We have 8 crystals of space group P-3m1 that contain sulfur, and we want to find one with a basal-plane product of resistivity and mean free path of 10.657 ×10⁻¹⁶ Ω m², within 0.500 ×10⁻¹⁶ Ω m². The basal-plane product of resistivity and mean free path is calculated with r2SCAN in the unnamed plane-wave code, one candidate at a time.

For each candidate, the volume per atom is already known from earlier calculations. The table that follows lists them.

| candidate | volume per atom (Å³) |
|---|---|
| KTiS2 | 20.71 |
| Y3Sb2S | 26.85 |
| TiAgS2 | 17.51 |
| LiTiS2 | 15.87 |
| Sc3Sb2S | 22.68 |
| Lu3Sb2S | 24.98 |
| La3Sb2S | 31.88 |
| TiCuS2 | 15.20 |

Earlier calculations on crystals of space group P-3m1 that contain sulfur show a trend that guides our choice: crystals of this kind with a larger volume per atom mostly have a larger basal-plane product of resistivity and mean free path.

First we take Lu3Sb2S, for which the basal-plane product of resistivity and mean free path is 22.320 ×10⁻¹⁶ Ω m².

Since the value exceeds the target, the next candidate should have a smaller volume per atom. The calculation for TiCuS2, whose volume per atom is 15.20 Å³, gives 9.194 ×10⁻¹⁶ Ω m².

Joining the last two results with a straight line points to a volume per atom near 16.29 Å³. We choose LiTiS2, whose volume per atom of 15.87 Å³ is closest, and get 10.454 ×10⁻¹⁶ Ω m².

We can stop here: this crystal meets the target of 10.657 ×10⁻¹⁶ Ω m².